**Screening crystals that contain sulfur for a target maximum zone-centre phonon frequency without LO shift**

We look for a crystal among 12 crystals that contain sulfur whose maximum zone-centre phonon frequency without LO shift is 400 cm⁻¹, to within 8 cm⁻¹. Each candidate is calculated in turn with PET-OMat-S, using UPET. For each candidate, the volume per atom is already known from previous calculations. The values are:

| candidate | volume per atom (Å³) |
|---|---|
| Y2MgTiS6 (P-6m2) | 23.557 |
| Cd2HgSeS2 (Imm2) | 27.627 |
| Zn3SnS4 (P4/mmm) | 18.832 |
| Li2HfNiS4 (P2/m) | 17.111 |
| TiMoCS (P-6m2) | 12.585 |
| RuS2 (Pnnm) | 15.474 |
| Zn2Hg2TeS3 (P3m1) | 25.546 |
| Mn3S4 (Fd-3m) | 18.624 |
| ZnCd3S4 (P3m1) | 24.652 |
| BaMoS3 (P6_3/mmc) | 23.336 |
| Cd4Te2SeS (R3m) | 32.015 |
| ZnCdHgS3 (Cm) | 24.238 |

Earlier results for crystals that contain sulfur show that those with a larger volume per atom mostly have a lower maximum zone-centre phonon frequency without LO shift. This guides the choice of the next candidate. A first calculation, for ZnCdHgS3, yields 294 cm⁻¹. The result lies below the target. We therefore move to a smaller volume per atom and calculate Zn3SnS4 (18.832 Å³), which yields 282 cm⁻¹. This does not follow the rule of thumb: Zn3SnS4 takes the result away from the target. Other factors besides the volume per atom play a part, and the search goes on. Since the value is too low, the next candidate is TiMoCS, with a smaller volume per atom of 12.585 Å³. Its result is 642 cm⁻¹. Following a straight line through the last two results, the target should lie near a volume per atom of 16.784 Å³. The closest remaining candidate, Li2HfNiS4 at 17.111 Å³, gives 396 cm⁻¹. This crystal is the one sought, and the search ends with four runs in total.